This section searches 8 crystals that contain bismuth for a band gap of 0.604 eV, with a tolerance of 0.070 eV. We compute the band gap of one candidate after another with PBE+D3(BJ) in GPAW. The table below lists the formation energy for every candidate, taken from earlier calculations.

| candidate | structure | formation energy (eV/atom) |
|---|---|---|
| Ca4BiI5 | I4/mmm | -1.609 |
| MoBiBr | P-6m2 | 0.140 |
| BiSbI6 | R-3 | -0.743 |
| InBi | P4/nmm | -0.012 |
| Bi3Sb4AsTe6Se6 | Pm | -0.223 |
| BiIO | P4/nmm | -1.180 |
| Bi2S3 | C2/m | -0.446 |
| LuIn2Bi2As | P-6m2 | -0.147 |

The choice of the next candidate follows a trend seen in earlier results for crystals that contain bismuth: a higher formation energy mostly comes with a smaller band gap.

For InBi, our first candidate, the calculation yields 0.000 eV.

Too low a value calls for a lower formation energy. With -0.446 eV/atom, Bi2S3 fits, and its calculation yields 1.088 eV.

A straight line through the last two results puts the target at a formation energy of about -0.253 eV/atom. Among the remaining candidates, Bi3Sb4AsTe6Se6 comes nearest (-0.223 eV/atom), and it gives 0.254 eV.

This search does not reach its target of 0.604 eV. After three runs, the results and the guiding rule confine the formation energy of the wanted crystal to values between -0.446 eV/atom and -0.223 eV/atom, a range that no untried candidate occupies. The value nearest to it is 0.254 eV, obtained for Bi3Sb4AsTe6Se6.